Suppose a work function of 4.464 eV is required, within 0.030 eV. Which of 11 films that contain silver provides it? We calculate candidates one at a time, using GPAW with PBE.

From earlier calculations we already have the mean nearest-neighbour distance for every candidate:

| candidate | crystal structure | film | mean nearest-neighbour distance (Å) |
|---|---|---|---|
| TiAlAgRu(110) | F-43m | 8.9 Å | 2.562 |
| SrAg4As2(10-11) | R-3m | 7.9 Å | 2.699 |
| Ag2Ru(111) | antifluorite | 7.2 Å | 2.648 |
| LiAg2Ge(110) | Heusler | 4.5 Å | 2.690 |
| Ag2Pd(001) | Immm | 17.3 Å | 2.839 |
| LiInAgGe(110) | – | 9 Å, In at the surface | 2.850 |
| NaYInAg(110) | P4mm | 10.3 Å | 3.050 |
| Cs2AgF4(001) | I4/mmm | 14.8 Å | 2.473 |
| Al3CuAg(11-20) | P3m1 | 8.5 Å | 2.555 |
| TiTaAl3Ag(010) | Amm2 | 6.0 Å | 2.768 |
| GaAg2(10-10) | P-62m | 20.3 Å | 2.752 |

Earlier results for films that contain silver show that those with a larger mean nearest-neighbour distance mostly have a smaller work function. This guides the choice of the next candidate.

To start, we take Ag2Pd(001), which gives 4.398 eV.

Too low, then. Next is GaAg2(10-10), whose mean nearest-neighbour distance of 2.752 Å is smaller, and it yields 4.447 eV.

That result matches the target of 4.464 eV, and the search stops after two runs.